# Finding the pressure that gives NbAlO4 (P-4m2) a chosen density

We asked at which pressure the density of NbAlO4 (P-4m2) reaches 5.14 g/cm³, to within 0.01 g/cm³, and answered this with MACE-MPA-0 calculations in MACE. Runs could be performed only at 0, 2, 4, 6 and 8 GPa.

A first run at 0 GPa gives 4.98 g/cm³. Our value is too low. We know that pressure raises the density, so the next setting to try is 4 GPa, and it yields 5.09 g/cm³. The linear estimate based on the last two runs is about 5.8 GPa. At 6 GPa, the nearest setting available, the result is 5.14 g/cm³. With this, the target of 5.14 g/cm³ is met within the tolerance, and the search is finished after three runs.